The question was at which biaxial strain in the (001) plane the minimum direct gap of CaSiO3 (cubic perovskite) comes to 5.13 eV, within 0.02 eV. We answered it with WC calculations in SIESTA. Runs can be performed at -2.25, -1.5, -0.75 and 0 %, and at no other setting.

The initial run at -1.5 % resulted in 5.00 eV. The value was too low, but one run cannot show the direction. We therefore ran a second calculation at -2.25 % and obtained 5.13 eV. This lies within the tolerance of the target value. No further runs are needed.